Searching among crystals that contain barium for a given effective electron mass

The search concerns 8 crystals that contain barium, and the goal is an effective electron mass of 0.20 mₑ, within 0.02 mₑ. With vdW-DF-cx in SIESTA, the candidates are calculated one at a time. Geometries were taken from an earlier relaxation with PBEsol. Values of the minimum direct gap, known from earlier calculations, are available for all candidates and are gathered below.

| candidate | structure | minimum direct gap (eV) |
|---|---|---|
| BaCa2Sn3O9 | P4/mmm | 1.928 |
| BaHf2PbO6 | Pmm2 | 3.677 |
| BaCaHf2O6 | P4/mmm | 3.877 |
| Ba2SnO4 | Pnma | 3.036 |
| BaSrTi2O6 | Pm | 2.357 |
| BaCaSn2O6 | P4/mmm | 1.684 |
| BaSrZr2O6 | I-42m | 3.517 |
| Ba2SrTi3O9 | Pm | 2.427 |

In the search that follows, one guide is the trend seen earlier for crystals that contain barium: where the minimum direct gap is larger, the effective electron mass is mostly larger as well.

1. The search starts with Ba2SnO4. Its effective electron mass is 0.40 mₑ.
2. The result lies above the target. The next candidate therefore has a smaller minimum direct gap, namely Ba2SrTi3O9 at 2.427 eV, and gives 0.66 mₑ.
3. The step to Ba2SrTi3O9 did not bring the value closer to the target, despite the rule of thumb. Evidently the minimum direct gap is not the only factor, and the search proceeds. Since the value exceeds the target, the search moves to BaCaSn2O6, whose minimum direct gap of 1.684 eV is smaller. Its result is 0.17 mₑ.
4. According to a straight line through the two most recent results, the target corresponds to a minimum direct gap of about 1.729 eV. Of the crystals not yet calculated, BaCa2Sn3O9, with 1.928 eV, lies nearest, and it gives 0.19 mₑ.

The crystal sought is therefore this one, found within the tolerance of the target after four runs.